Search among crystals that contain gallium for a given band gap

This search goes through 13 crystals that contain gallium, one at a time, until one shows a band gap of 1.77 eV within 0.10 eV. Method: PBE in VASP 6.6.1. Relaxation was done separately, with PBEsol, ahead of these calculations. The table gives the mean atomic mass of each candidate, known in advance.

```
candidate            mean atomic mass (u)
Ga3In3WO12 (R3)                      48.9
Al2GaInN4 (Cm)                       36.8
Al2GaInP4 (R3m)                      45.3
Ga2O3 (R-3c)                         37.5
Ga2SbF (R-3m)                        70.1
Al2GaInO6 (P-3m1)                    33.5
GaInSbP (P3m1)                       84.3
Al2GaAsN4 (I-42m)                    31.8
Al3Ga4BAs4N4 (P3m1)                  45.4
AlGaAsP (Pm)                         50.7
Ga2Se3 (Cc)                          75.3
Ga3InSb2As2 (Cm)                     89.7
Al2Ga2As3P (Cm)                      56.1
```

For crystals that contain gallium, earlier calculations found a smaller band gap mostly where the mean atomic mass is higher. The next candidate is picked on that basis.

A first calculation for Al2GaInP4 gives 1.30 eV. That is below the target, so the next candidate should have a lower mean atomic mass: Al2GaInN4, whose mean atomic mass is 36.8 u. It gives 1.74 eV. Close enough to 1.77 eV, so this crystal is the one looked for.